## Selecting one of the point defects in crystals that contain mercury by its change in volume per atom

PBEsol calculations in VASP are run on 9 point defects in crystals that contain mercury, one at a time, until one shows a change in volume per atom of -0.79 % within 0.10 %.

From earlier calculations, the candidates have the following distances to the site's neighbours:

<table>
<tr><th>candidate</th><th>crystal structure</th><th>defect</th><th>mean distance to neighbours (Å)</th></tr>
<tr><td>In2Hg5Te8</td><td>I-4m2</td><td>Ag-doped, cell of 30 atoms</td><td>2.721</td></tr>
<tr><td>Cd2HgS3</td><td>P3m1</td><td>12.5% In</td><td>2.521</td></tr>
<tr><td>Cd2Hg5Te7</td><td>R3m</td><td>6.67% In</td><td>2.845</td></tr>
<tr><td>Zn3Hg3SeS5</td><td>P3m1</td><td>B-doped, cell of 36 atoms</td><td>1.991</td></tr>
<tr><td>Zn2HgTe2Se</td><td>P3m1</td><td>Ga-doped, cell of 24 atoms</td><td>2.681</td></tr>
<tr><td>K4HgP2</td><td>R-3m</td><td>6.25% Ba, +0.8% biaxial strain in the (0001) plane</td><td>3.561</td></tr>
<tr><td>CdHg2Te2Se</td><td>P3m1</td><td>S-doped, cell of 24 atoms</td><td>2.613</td></tr>
<tr><td>Hg6Si2O7</td><td>C2/m</td><td>8.33% Cd</td><td>2.121</td></tr>
<tr><td>Mg2Hg</td><td>Pnma</td><td>Pb-doped, cell of 24 atoms</td><td>3.092</td></tr>
</table>

Earlier calculations on point defects in crystals that contain mercury show distances to the site's neighbours and changes in volume per atom rising mostly together: a larger distance to the site's neighbours tends to come with a larger change in volume per atom. The search relies on this.

The first candidate is B-doped Zn3Hg3SeS5, with a change in volume per atom of -1.50 %.

The value is too low. Moving to a larger distance to the site's neighbours, we take Hg6Si2O7 with 8.33% Cd, whose distance to the site's neighbours is 2.121 Å, and obtain -0.86 %.

That matches the target of -0.79 %, and the search among the crystals stops here.